We look for the biaxial strain in the (001) plane that brings the volume per atom of ZrTi3Si3Ge (Pm) to 16.27 Å³, allowing a tolerance of 0.03 Å³. The calculations use r2SCAN in VASP. Calculations are available only at 0, +1.2, +2.4 and +3.6 %, so the answer has to be one of these settings.

We begin at +1.2 % and obtain 16.04 Å³.

The value so far is too low. Since stretching a crystal usually gives it more volume, the next setting to try is +2.4 %, which gives 16.27 Å³.

This lies within the tolerance, so 16.27 Å³ counts as reached after two runs in total.